Control of the density of Al (fcc) through the pressure

I searched for the pressure at which the calculated density of Al (fcc) equals 2.891 g/cm³ within 0.010 g/cm³. All runs used MEAM in LAMMPS. I could run the calculations only at the following settings: 0, 3, 6 and 9 GPa.

The starting point was 0 GPa, where the value came out as 2.708 g/cm³. It is known that pressure raises the density. Because the current value was too low, this pointed to 6 GPa as the next setting, and the run there gave 2.891 g/cm³. Since this value lies within the tolerance, no further runs were needed, and the search took two runs in total.